Using PBEsol in VASP, we search for the biaxial strain in the (0001) plane that gives Sc2GaInO6 (P-3m1) a volume per atom of 12.43 Å³, within 0.03 Å³. The choice is limited to -1.6, -0.8, 0, +0.8 and +1.6 %, because runs were possible only at these settings.

The search begins at 0 %, and the result there is 12.18 Å³. Up to this point the value was too low. It is known that stretching a crystal usually gives it more volume, so the search moved to +0.8 % and obtained 12.32 Å³. From a straight line through the last two runs, the target should be reached near +1.43 %. The run at +1.6 %, the nearest available setting, gives 12.44 Å³. This meets the target within the tolerance, which ended the search.

All of these runs are collected in the following table in the order they were carried out.

\begin{tabular}{lr}
\hline
strain (\%) & volume per atom (Å³) \\
\hline
0 & 12.18 \\
0.8 & 12.32 \\
1.6 & 12.44 \\
\hline
\end{tabular}